A bulk modulus of 165.6 GPa, within 5.0 GPa, is sought among 8 crystals of space group P4/mmm. For this purpose, the candidates are calculated individually with UPET 0.3.1 at the PET-MAD-S 1.6 level.

The following table lists the volume per atom of the candidates as determined in earlier calculations.

```
candidate,volume per atom (Å³)
Ca2SnPCl3,26.73
HfTaC2,11.70
BaSrHf2O6,14.25
Ta3Nb,18.20
Rb2CuBiF6,18.31
TaNbSi2,16.71
TaWGe4,15.50
K2PtF4,18.20
```

Candidates were chosen with reference to earlier results for crystals of space group P4/mmm, which show that a larger volume per atom mostly goes with a lower bulk modulus.

For Ta3Nb, the first candidate, the bulk modulus is calculated to be 127.3 GPa.

With the result below the target, TaNbSi2 is selected next for its smaller volume per atom of 16.71 Å³. This yields 152.1 GPa.

From a linear estimate, a volume per atom of about 15.90 Å³ is expected to give the target. The calculation is therefore performed for TaWGe4 (15.50 Å³), the closest remaining candidate, giving 154.4 GPa.

This result is too low, so a crystal with a smaller volume per atom is taken next: BaSrHf2O6, with a volume per atom of 14.25 Å³. It gives 164.1 GPa.

This crystal is thus the one sought, and no further candidates were calculated. In total, four runs were made.